# Finding a crystal with a wanted elastic constant C33 among crystals of space group P4/mmm that contain sulfur

Goal of this workflow: among 9 crystals of space group P4/mmm that contain sulfur, find one whose elastic constant C33 is within 9.0 GPa of 105.7 GPa. The candidates are calculated one at a time in UPET at the PET-MAD-S 1.6 level.

For reference, the candidates and their mean nearest-neighbour distances from earlier calculations are:

| candidate | mean nearest-neighbour distance (Å) |
|---|---|
| Cd6TeSe2S3 | 2.756 |
| SnPbTeS | 3.088 |
| HgGeTeS | 2.866 |
| TaNbS2F4 | 2.106 |
| ZnHgS2 | 2.650 |
| GaInS2 | 2.721 |
| TaSF2 | 2.110 |
| NbSF2 | 2.116 |
| AlCdS2F | 2.264 |

Among crystals of space group P4/mmm that contain sulfur, a larger mean nearest-neighbour distance has mostly gone with a lower elastic constant C33 in earlier results, and the search uses this to choose candidates.

The first candidate is AlCdS2F, and its elastic constant C33 comes out at 246.4 GPa.

The result is above the target. Next is GaInS2, whose mean nearest-neighbour distance is larger at 2.721 Å, and it comes out at 111.9 GPa.

The result lies within the tolerance, which makes this crystal the answer.